### The effective hole mass of crystals of four elements: a targeted search

Among 14 crystals of four elements, a crystal is sought whose effective hole mass equals 2.33 mₑ to within 0.09 mₑ. Candidates are calculated one after the other with LDA in Quantum ESPRESSO. Prior to these calculations, all structures were relaxed with PBE. Values of the band gap, known from earlier calculations, are tabulated below for all candidates.

| candidate | band gap (eV) |
|---|---|
| CaZnCdS3 (P3m1) | 1.263 |
| Na2GaCoO4 (P-3m1) | 0.936 |
| Ba2Hf2H3N3 (P-4m2) | 1.295 |
| Al3GaP2N2 (Pm) | 0.563 |
| CaHgGeSe3 (P-6) | 0.620 |
| ZrHfGe2O8 (I-4m2) | 3.986 |
| Y2Sc2InN5 (R3m) | 0.535 |
| YScIn2N4 (Fmmm) | 1.121 |
| AlGaInN3 (P3m1) | 1.037 |
| ScTaPb2O6 (Amm2) | 2.779 |
| MgZn2CdTe4 (Cm) | 0.874 |
| ZnCdSeS (Pmm2) | 0.606 |
| ScInGe2O7 (C2) | 2.617 |
| ScAlGa2O6 (Cm) | 2.634 |

Earlier results for crystals of four elements show that those with a larger band gap mostly have a larger effective hole mass. This guides the choice of candidates. The first candidate is ScInGe2O7, whose effective hole mass comes out as 1.51 mₑ. This is too low, so a crystal with a larger band gap is taken next: ScTaPb2O6, whose band gap is 2.779 eV. It gives 0.61 mₑ. The value obtained for ScTaPb2O6 departs from the target rather than approaching it. This shows that the band gap is not the only relevant factor, and further candidates are considered. Since the value is too low, a candidate with a larger band gap follows, namely ZrHfGe2O8 with 3.986 eV. The calculation gives 2.34 mₑ. This crystal is the one looked for, and no further candidates need to be examined.